Among 8 crystals of space group R-3c, we seek one whose minimum direct gap is 5.8 eV within 0.2 eV, calculating candidates one by one with PBEsol in CP2K 2026.2. Geometries come from a separate, earlier relaxation with PBE.

The search can draw on the mean atomic mass, which is known for every candidate:

| candidate | mean atomic mass (u) |
|---|---|
| LiBiO3 | 53 |
| Al2O3 | 20 |
| LuScO3 | 54 |
| LaLuO3 | 72 |
| Ga2O3 | 37 |
| YAlO3 | 33 |
| In2O3 | 56 |
| Y2O3 | 45 |

The choice is guided by earlier results for crystals of space group R-3c: in these, a higher mean atomic mass mostly comes with a smaller minimum direct gap. The first candidate is LuScO3, with a minimum direct gap of 2.9 eV. A value that is too low calls for a lower mean atomic mass, so YAlO3, whose mean atomic mass is 33 u, is calculated next, giving 5.0 eV. Joining the last two points by a straight line gives about 25 u as the mean atomic mass for the target. Among those left, Al2O3 at 20 u is nearest, with a result of 5.7 eV. This is the crystal that matches 5.8 eV, found after three runs.